The strain along [0001] under uniaxial stress is sought at which NaHF2 (R-3m) has a minimum direct gap of 6.94 eV, with a tolerance of 0.01 eV. Calculations with PBEsol in Quantum ESPRESSO decide the question. Calculations are available only at the following settings: -3.6, -2.4, -1.2 and 0 %.

Run 1: at 0 %, result 7.02 eV. An extreme setting was used first and gave a value above the target. The search is thus confined to the settings on the opposite side, of which -1.2 % is taken next. It yields 6.99 eV. The linear estimate based on the last two runs is -3.2 %. At -3.6 %, the nearest setting available, the result is 6.93 eV. With this result the target of 6.94 eV is reached within the tolerance, and the search stops.